**Matching a desired effective hole mass within crystals of two elements**

A crystal with an effective hole mass of 0.190 mₑ, within 0.008 mₑ, is sought among 11 crystals of two elements. One candidate at a time is calculated with PBE in PySCF 2.15.1. All crystal structures had previously been relaxed using PBEsol.

We list the band gap of the candidates in the table below. The values are taken from earlier calculations.

```
candidate    structure  band gap (eV)
InBr              Cmcm           0.80
GaP        zinc blende           1.62
BaTe         rock salt           1.36
ZnSe          wurtzite           1.36
CaCl2             Pnnm           5.40
Li3Sb            Fm-3m           0.74
Li3P             Fm-3m           1.53
CdS        zinc blende           1.14
InI               Cmcm           0.93
Li3As            Fm-3m           1.19
GaN        zinc blende           1.74
```

For crystals of two elements, earlier results link the band gap to the effective hole mass. Those with a larger band gap mostly have a larger effective hole mass. The search makes use of this trend.

For Li3P, the first candidate, the effective hole mass is 0.401 mₑ. The value lies above the target. The next choice is Li3As, with a smaller band gap of 1.19 eV. It gives 0.339 mₑ. Too high a result calls for a smaller band gap. The candidate InI, at 0.93 eV, gives 0.191 mₑ. The result agrees with the target of 0.190 mₑ within the tolerance. This crystal is the one looked for.